## Searching crystals that contain magnesium for a wanted Young's modulus

Which crystal should we pick? The candidates are 10 crystals that contain magnesium. The goal is a Young's modulus of 56 GPa, within 5 GPa. We compute the Young's modulus of each candidate separately, with MACE-MPA-0+D3(BJ) in MACE 0.3.16. Before we start, here is the mean nearest-neighbour distance of each candidate, taken from earlier calculations.

| candidate | structure | mean nearest-neighbour distance (Å) |
|---|---|---|
| Mg2Zn4GaIn3O12 | Pm | 2.00 |
| MgSnS2 | I4mm | 2.53 |
| Mg3Zn2CdTe6 | P3m1 | 2.73 |
| MgHfTiO5 | Amm2 | 1.96 |
| Mg3H4O5 | P-3m1 | 1.35 |
| MgZnI4 | P2/m | 2.87 |
| Mg2Zn5O7 | R3m | 1.98 |
| MgZnH4O4 | C2/m | 1.20 |
| MgSc4ZnO8 | F-43m | 2.05 |
| BaMgMnO3 | Imm2 | 2.20 |

Among crystals that contain magnesium, a larger mean nearest-neighbour distance mostly goes with a lower Young's modulus. This guides our choice.

Our first calculation is for Mg3Zn2CdTe6. It gives 38 GPa.

To bring the value up, the next candidate has a smaller mean nearest-neighbour distance: MgSnS2 (2.53 Å). The result is 57 GPa.

This crystal meets the target, 56 GPa, and we stop after two runs.